For VZn3 (Cu3Au type), which pressure brings the elastic constant C12 to 102 GPa? We accept a result within 2 GPa. Calculations are done with PBEsol, using VASP. The setting is limited to a fixed set. It can take 0, 2, 4 and 8 GPa, and nothing in between.

At 4 GPa, the first run gives 118 GPa. The result lies above the target. To see which way to move, we run at 8 GPa. The value there is 134 GPa. From the last two runs, a linear estimate gives about 0.0 GPa. The closest setting we can use is 0 GPa. This gives 102 GPa. The tolerance is met, and no further run is needed.